At which pressure does the lattice parameter c of BaAl4 (I4/mmm) reach 11.2559 Å, within 0.0090 Å? I answer this with r2SCAN calculations in GPAW 26.7.0. I could only run the calculations at 0, 1, 2 and 4 GPa.

The run at 0 GPa comes first and gives 11.3573 Å. The value so far is too high. Since pressure usually shortens the lattice parameters, I moved to 1 GPa, which gave 11.3054 Å. Drawing a straight line through the last two results, I expect the target at about 2.0 GPa. At 2 GPa, the nearest setting, I get 11.2582 Å. With this, the search is done. The result is within the tolerance, and it took three runs.

The following table gives every run from the steps above, listed in the order I ran them.

```
pressure (GPa)    c (Å)
0               11.3573
1               11.3054
2               11.2582
```